Question: at which pressure does the minimum direct gap of Na3Y3Se5S (Cm) reach 2.27 eV, within 0.01 eV? We answer this with PBEsol calculations in the unnamed plane-wave code. Runs can be done at 0, 1, 2 and 4 GPa and nowhere else. Any answer has to come from one of these settings.

The search begins at 4 GPa, with a result of 2.13 eV. The opening run used one end of the settings. Its value is below what we want. Only the settings on one side can help now. With 1 GPa, the result is 2.22 eV. A straight line through the last two points hits the target near -0.7 GPa. Running at 0 GPa, the closest setting, gives 2.27 eV. That is close enough to 2.27 eV. We stop after three runs.